# Choosing the pressure that gives PtRu9 (P-6m2) its target volume per atom

Which pressure gives PtRu9 (P-6m2) a volume per atom of 13.64 Å³, within 0.02 Å³? Runs with r2SCAN in VASP 6.6.1 settle this. The runs are restricted to 0, 2.5, 5 and 10 GPa, and no other settings are available.

At 0 GPa the result is 13.74 Å³. The value so far is too high. Since pressure lowers the volume per atom, the next setting to try is 5 GPa, which gives 13.54 Å³. A straight line through the last two runs reaches the target at about 2.5 GPa. The nearest available setting is 2.5 GPa, which gives 13.64 Å³. That is close enough to the target, so we stop here.